**Finding a crystal with a chosen minimum direct gap among films with (100) faces**

We have 10 films with (100) faces, and we want to find one with a minimum direct gap of 3.46 eV, within 0.10 eV. The minimum direct gap is calculated with r2SCAN+D3(BJ)-ATM in the unnamed code, one candidate at a time. Before we begin, it helps to look at the mean nearest-neighbour distance of each candidate. The values come from earlier calculations and are shown below.

```
candidate,crystal structure,film,mean nearest-neighbour distance (Å)
Mg4Zn3O7(100),C2/m,9.5 Å,2.027
Sr2ZnCu2S2O2(100),I4/mmm,7.9 Å,2.230
Ag2S3(100),Fdd2,12.0 Å,2.223
Sr2ZrTiO6(100),I4/m,11.1 Å,2.046
HfO2(100),P4_2/nmc,14.4 Å,2.031
AgSbS(100),Pnma,6.2 Å,2.438
GaCuS2(100),Pmn2_1,7.5 Å,2.223
In2AgAsSe2(100),I-4m2,4.3 Å,2.545
SrCu2S2(100),I4/mmm,11.2 Å,2.396
ZnHg2TeS2(100),Imm2,8.6 Å,2.405
```

Among films with (100) faces, a larger mean nearest-neighbour distance mostly goes together with a smaller minimum direct gap, as earlier results show. This gives us a useful hint for choosing the next candidate.

1. Our first choice is ZnHg2TeS2(100), and the calculation gives 1.48 eV.
2. Too low. So the next pick has a smaller mean nearest-neighbour distance. Sr2ZrTiO6(100), with 2.046 Å, gives 3.45 eV.

This lies close enough to 3.46 eV, so the search ends with this crystal after two runs.